This part of the report searches 13 films that contain molybdenum for one with a density of states near the Fermi level of 0.49 states/eV per atom, within 0.03 states/eV per atom, and the density of states near the Fermi level of each candidate is calculated in turn with PBEsol in the unnamed code.

The table below gives the mean nearest-neighbour distance for each candidate, taken from earlier calculations.

```
candidate        crystal structure                     film  mean nearest-neighbour distance (Å)
CoMo(101)                        –   8 Å, Co at the surface                                 2.50
TaW3Mo(010)                   Fmm2                    6.7 Å                                 2.69
CoRhMo2(101)                     –   8 Å, Rh at the surface                                 2.56
VMo4Si2Ge(101)              I4/mcm                    4.3 Å                                 2.47
TaV2MoC4(010)                 C2/m                    4.5 Å                                 2.05
Ta3WMo2(110)                P4/mmm                    4.5 Å                                 2.64
Ti2Mo5(001)                   C2/m                   13.9 Å                                 2.61
Co2MoB4(001)                     –  12 Å, Co at the surface                                 1.92
Mn2CrMoAs4(010)                  –  12 Å, Mo at the surface                                 2.37
W2MoSi6(100)                  C2/m                   11.7 Å                                 2.55
ZrMoN2(11-20)                P-6m2                    7.4 Å                                 2.09
TaNb4Mo5(110)               P4/mmm                    4.5 Å                                 2.62
WMo5(100)                     P2/m                    5.4 Å                                 2.51
```

Earlier results for films that contain molybdenum show that those with a larger mean nearest-neighbour distance mostly also have a higher density of states near the Fermi level, and this trend was used to guide the choice of candidates.

The first candidate is TaW3Mo(010), whose density of states near the Fermi level comes out as 0.86 states/eV per atom. Because the last result is too high, Mn2CrMoAs4(010) was taken next, as its mean nearest-neighbour distance of 2.37 Å is smaller, and the calculation gives 0.78 states/eV per atom. The value is above the target, so the search moves to a candidate with a smaller mean nearest-neighbour distance. This is ZrMoN2(11-20), whose mean nearest-neighbour distance is 2.09 Å, and it gives 0.71 states/eV per atom. This is too high, so the next candidate should have a smaller mean nearest-neighbour distance: Co2MoB4(001), with a mean nearest-neighbour distance of 1.92 Å, which gives 0.41 states/eV per atom. According to a straight line through the last two results, a mean nearest-neighbour distance of about 1.97 Å should meet the target. The closest of the remaining crystals is TaV2MoC4(010), with 2.05 Å, which gives 0.69 states/eV per atom. Because none of the untried candidates has a mean nearest-neighbour distance between 1.92 Å and 2.05 Å, which is where the results and the search rule place the wanted crystal, we stopped after five runs. The closest value belonged to Co2MoB4(001), namely 0.41 states/eV per atom.